The aim was to find, among 12 crystals that contain molybdenum, one whose electronic permittivity is 3.6 to within 0.1, calculating candidates one after another with PBEsol in VASP.

Earlier calculations provide the minimum direct gap for the candidates, as summarised in the table.

```
candidate             minimum direct gap (eV)
CsLaMoO5 (P4/nmm)                       3.157
CsAlMo2O8 (P-3m1)                       3.946
ZrWMoO8 (Cm)                            2.799
MoTeO6 (P4mm)                           1.354
CaZrMoO6 (P312)                         2.875
K3Mo2ClO7 (P6_3/mmc)                    3.317
NaLaMoO5 (P4/nmm)                       3.102
Ta2MoO8 (Cmm2)                          1.604
La2MoO6 (P-31m)                         1.740
Na2MoO4 (spinel)                        4.448
CsMo2BO8 (P-3m1)                        3.465
Ba2CaMoO6 (I4/m)                        2.269
```

For crystals that contain molybdenum, earlier results show a lower electronic permittivity mostly where the minimum direct gap is larger, so this trend guides the search.

1. The first candidate is CaZrMoO6, whose electronic permittivity comes out as 4.9.
2. Too high, so a larger minimum direct gap was needed next. CsAlMo2O8, with a minimum direct gap of 3.946 eV, yields 3.0.
3. A linear estimate from the last two results points to a minimum direct gap of about 3.608 eV. Among those left, CsMo2BO8 (3.465 eV) is closest, with a result of 3.4.
4. Joining the last two results by a straight line suggests a minimum direct gap of roughly 3.224 eV. The closest remaining candidate is CsLaMoO5, at 3.157 eV, which yields 3.6.

That is close enough to the target, 3.6, and the search ends with this crystal after four runs.